Here's the question. At what biaxial strain in the (0001) plane does the volume per atom of Bi3Te2S (P-3m1) reach 30.825 Å³, within 0.030 Å³? We answer it with PBE+D3(BJ) calculations in the unnamed code. We can't pick any setting we like. We can run at -2.4, -1.6, -0.8 and 0 %, and only there.

We start at 0 %. That gives 31.245 Å³. The last value was too high. We know stretching a crystal usually gives it more volume. That tells us the side to search. -0.8 % is next, and it gives 31.043 Å³. Put a straight line through those two points. The target sits at roughly -1.66 %. We run -1.6 %, the nearest setting, and get 30.835 Å³. Close enough to 30.825 Å³. We can stop.